The task: find the pressure at which GeO2 (rutile) has a mean nearest-neighbour distance of 1.899 Å, give or take 0.001 Å. Each trial is a PBE calculation run in the unnamed code. For this exercise, a calculation can be done at 0, 5, 10 and 15 GPa, but not in between or beyond these values.

We start at 5 GPa. The result is 1.892 Å. With the result too low, we use a piece of physics: pressure usually brings the atoms closer together. That puts the next setting at 0 GPa, and the calculation gives 1.899 Å. We are within the tolerance now, and the search stops.